The mean nearest-neighbour distance of ZrTe5 (single layer) was to be brought to 2.8806 Å, within 0.0005 Å, by choosing the biaxial strain in its plane. Each run used PBEsol in GPAW. Runs were possible only at 0, +0.8, +1.6 and +2.4 %.

At 0 %, the first run gave 2.8736 Å. The last value came out too low. As stretching a crystal usually moves its atoms apart, the appropriate side was clear, and +1.6 % produced 2.8805 Å. As this lay within the tolerance, the search stopped here, having used two runs.